To find which of 13 crystals with the zinc-blende structure reaches a volume per atom of 21.7 Å³, to within 0.9 Å³, the candidates go through PBEsol+D4 calculations in the unnamed plane-wave code one at a time.

The mean atomic mass of every candidate is already known and listed below.

| candidate | mean atomic mass (u) |
|---|---|
| GaN | 42 |
| AlN | 20 |
| MnS | 43 |
| BN | 12 |
| BeTe | 68 |
| CdS | 72 |
| HgTe | 164 |
| CdTe | 120 |
| GaP | 50 |
| CoO | 37 |
| ZnSe | 72 |
| BP | 21 |
| AgI | 117 |

A pattern from earlier results for crystals with the zinc-blende structure helps here: those whose mean atomic mass is higher mostly have a volume per atom that is larger.

We begin with GaP. Its volume per atom comes out as 19.7 Å³. That is too low, so the next candidate should have a higher mean atomic mass: BeTe, at 68 u. It gives 21.6 Å³. That matches the target of 21.7 Å³ within the tolerance, so the search ends with this crystal.